# Finding the pressure that gives HfS2 (CdI2 type) a chosen band gap

Which pressure gives HfS2 (CdI2 type) a band gap of 0.773 eV within 0.030 eV? Runs with rVV10 in VASP 6.6.1 answer this. The available settings are limited to 0, 2, 4 and 8 GPa.

Starting at 0 GPa, the result is 0.996 eV.
The first run used the extreme setting, and its value was too high, so only settings on one side remain. Next is 4 GPa, giving 0.625 eV.
By a straight line through the last two runs, the target lies at about 2.4 GPa. Run at 2 GPa, the nearest available: 0.784 eV.
The search is complete after three runs, as this result lies within tolerance.